The biaxial strain in the (001) plane is adjusted until the volume per atom of GaAs (zinc blende) lies within 0.05 Å³ of 23.00 Å³. Each run uses r2SCAN as implemented in VASP 6.6.1. The search is restricted to -2, -1, 0, +1 and +2 %, since runs are possible at these settings alone.

At 0 %, the result is 22.73 Å³.

The value obtained so far was too low. It is known that stretching a crystal usually gives it more volume. The next run therefore used +2 %, on the side this points to. It gave 23.24 Å³.

A linear estimate from the last two results points to about +1.1 %. The run at +1 %, the closest available setting, gives 22.99 Å³.

This result lies within the tolerance, so the search ends here.